Target: a lattice parameter c of 9.10 Å for TiO2 (P6_3/mmc), within 0.04 Å, reached by adjusting the pressure. Each run is a MACE-MPA-0 calculation in MACE 0.3.16. Runs can be performed at the following settings only: 0, 2, 4, 6 and 8 GPa.

A first run at 4 GPa gives 9.30 Å. So far the result is too high. It is known that pressure usually shortens the lattice parameters. The next setting was therefore 6 GPa, which gave 9.12 Å. The target of 9.10 Å is met within the tolerance. The search is complete after two runs.